Target: a density of 9.172 g/cm³ within 0.200 g/cm³. Candidates: 9 crystals that contain hafnium. Calculations: SevenNet-l3i5, SevenNet, one at a time. The mean atomic mass of each candidate is already known:

<table>
<tr><th>candidate</th><th>structure</th><th>mean atomic mass (u)</th></tr>
<tr><td>Zr3HfO8</td><td>P1</td><td>48.35</td></tr>
<tr><td>Sr2HfRuO6</td><td>C2/m</td><td>55.08</td></tr>
<tr><td>Sc3Hf2N3O4</td><td>Immm</td><td>49.82</td></tr>
<tr><td>HfMo2N3</td><td>P-6m2</td><td>68.74</td></tr>
<tr><td>Hf2TiVO8</td><td>P-1</td><td>48.65</td></tr>
<tr><td>HfNiSi2</td><td>Pmma</td><td>73.34</td></tr>
<tr><td>Hf2HC</td><td>R-3m</td><td>92.50</td></tr>
<tr><td>Hf3Ru2N5</td><td>Immm</td><td>80.76</td></tr>
<tr><td>Zr2HfN3</td><td>C2/c</td><td>67.16</td></tr>
</table>

The choice is guided by earlier results for crystals that contain hafnium, in which those with a higher mean atomic mass mostly also have a higher density. Starting with HfMo2N3, the density comes out as 10.714 g/cm³. The result exceeds the target. Next: Sr2HfRuO6, whose mean atomic mass is lower (55.08 u). Result: 6.915 g/cm³. The last two results, joined by a straight line, place the target near a mean atomic mass of 63.20 u. Zr2HfN3, with 67.16 u, comes nearest and gives 9.249 g/cm³. The result matches the target 9.172 g/cm³, so this is the crystal looked for. The search stops after three runs.